I looked for the pressure at which BaCaHf2O6 (P4/mmm) has a mean nearest-neighbour distance of 2.2087 Å, within 0.0020 Å. The runs used PET-OMAD-S in UPET 0.3.1. The calculations can only be done at 0, 3, 6 and 9 GPa, so those are the values to pick from.

I started at 0 GPa. That gave 2.2210 Å. So far the value is too high. Since pressure usually brings the atoms closer together, the next setting should be 3 GPa. It gives 2.2081 Å.

This lies within the tolerance of the target. The search took two runs. Between the runs, an interpolation puts exactly 2.2087 Å near 2.86 GPa.